# Search over biaxial strain in the (110) plane for a set strain normal to the plane of Mg4VN4 (P-43m)

Question: at which biaxial strain in the (110) plane does the strain normal to the plane of Mg4VN4 (P-43m) reach 1.84 %, within 0.20 %? Calculations with PBEsol in VASP are used to find out. Runs can be done only at -2.4, -1.2, +1.2 and +2.4 %.

Beginning with -1.2 %, the value comes out at 0.86 %. Current value too low. As a crystal that is stretched in a plane usually gets thinner across it, -2.4 % is the setting to try now. It gives 1.78 %. Close enough to 1.84 %. Stopped after two runs.